The task is to find which of 11 crystals of space group R3 that contain oxygen has a density of 6.1 g/cm³, within 0.1 g/cm³. The density is calculated for one candidate at a time, with PBEsol in VASP 6.6.1. Each candidate appears below with its known mean atomic mass.

```
candidate   mean atomic mass (u)
In2GeSnO6                  51.70
HfZnGeSnO6                 53.12
ScFeBiSbO6                 52.75
Na5Li3HfO6                 27.35
Al3InO6                    29.18
ZrMn2PbO6                  50.43
ScRuBi2O6                  66.00
Sc2AlFeO6                  26.87
ScMnFeBiO6                 46.07
GaAgSn2O6                  51.10
TiZn2SiO6                  30.27
```

The choice of candidates is guided by earlier results. For crystals of space group R3 that contain oxygen, those with a higher mean atomic mass mostly have a higher density.

1. The first candidate is GaAgSn2O6. Its density comes out as 7.2 g/cm³.
2. This result is too high. A crystal with a lower mean atomic mass is therefore next. This is ScMnFeBiO6, with a mean atomic mass of 46.07 u. It gives 7.0 g/cm³.
3. The target is lower than this. A lower mean atomic mass is needed. TiZn2SiO6, with 30.27 u, yields 5.4 g/cm³.

The search ends without a match. The results so far place the wanted mean atomic mass between 30.27 u and 46.07 u. None of the untried candidates has a mean atomic mass in that range. The closest result is that of TiZn2SiO6, at 5.4 g/cm³. The search used three runs in total.